Problem: find the share of Si replaced by Sn for which the calculated Young's modulus of Si (I4/mmm) lies within 3.00 GPa of 88.23 GPa. Method: MACE-MPA-0, in MACE 0.3.16. Only the following settings are available for runs: 0, 25, 50, 75 and 100 %.

A first calculation at 75 % yields 35.09 GPa. The first value lies below the target. To learn which way to move, we add a run at 100 %, giving 32.75 GPa. The last step went the wrong way, so we try 50 %, on the other side. This gives 49.20 GPa. Not far enough yet. The next setting along the same direction is 25 %, and it gives 54.19 GPa. The last step went the right way but not far enough, so we go further, to 0 %. This gives 86.49 GPa. Since this is within the tolerance, the search is finished after five runs.